Our task is to find the pressure at which SnSiO4 (Pmmm) has a density of 5.917 g/cm³, within 0.020 g/cm³. Calculations with PBE+D3(BJ), run in CP2K 2026.2, will answer it. Only the settings 0, 5, 10 and 20 GPa are open to calculation, and no values in between can be tried.

Our first calculation is made at 5 GPa. It gives 5.783 g/cm³. So far the value is too low. Physics gives a clear hint here: pressure raises the density. Following that hint, we move to 20 GPa and obtain 6.127 g/cm³. A linear estimate from the last two runs puts the target near 10.8 GPa. The nearest setting we can use is 10 GPa, and it gives 5.905 g/cm³. This result lies within the tolerance, which completes the search.